## Which of the films that contain cadmium meets a target band gap

The task is to find which of 9 films that contain cadmium has a band gap of 1.98 eV, to within 0.09 eV. Calculations with PBEsol in the unnamed code give the band gap of one candidate at a time. Earlier calculations give the mean nearest-neighbour distance of each candidate, as the table below lists.

| candidate | crystal structure | film | mean nearest-neighbour distance (Å) |
|---|---|---|---|
| CdHg4S5(11-20) | R3m | 8.3 Å | 2.47 |
| Zn2CdHgS4(11-20) | P3m1 | 5.9 Å | 2.32 |
| NbCd3(111) | Cu3Au type | 9.8 Å | 2.86 |
| Be4CdSe2S3(11-20) | R3m | 5.4 Å | 2.11 |
| La2CdPd2(101) | P4/mbm | 7.0 Å | 2.82 |
| ZnCdSeS(11-20) | R3m | 12.0 Å | 2.39 |
| Cd2As3I(001) | C2/c | 7.8 Å | 2.59 |
| MgZnCd2S4(11-20) | P3m1 | 10.0 Å | 2.39 |
| CdSbS2Br(010) | C2/m | 3.9 Å | 2.51 |

The search draws on a trend among films that contain cadmium: in earlier results, those with a larger mean nearest-neighbour distance mostly show a smaller band gap.

The first candidate is Cd2As3I(001), and its band gap is 0.38 eV. That is too low, so the next candidate has a smaller mean nearest-neighbour distance: Zn2CdHgS4(11-20), at 2.32 Å. It gives 2.00 eV. This crystal is the one the search looks for, so the search ends.